This search looks for the share of Br replaced by I that gives CuBr (zinc blende) a band gap of 0.76 eV, with a tolerance of 0.04 eV. All runs use PBEsol in VASP. Runs are available only at 0, 25, 50, 75 and 100 %.

At 0 %, the first result is 0.44 eV. The starting setting lay at the limit of the range, and its value was below the target. All remaining candidates lay on one side of it. 50 % was tried next and gave 0.73 eV. This meets the target of 0.76 eV within the tolerance, and the search stops after two runs.